Question: at which thickness of a film with (111) faces does the density of states near the Fermi level of Co (fcc) reach 1.17 states/eV per atom, within 0.01 states/eV per atom? We answer this with LDA calculations in FLEUR. The geometries come from an earlier relaxation with PBE. Runs can be done at 6.1, 10.1, 14.2 and 18.3 Å and nowhere else. Any answer has to come from one of these settings.

Starting point: 6.1 Å. This gives 1.38 states/eV per atom. The opening run used one end of the settings. Its value is above what we want. Only the settings on one side can help now. With 14.2 Å, the result is 1.17 states/eV per atom. That is close enough to 1.17 states/eV per atom. We stop after two runs.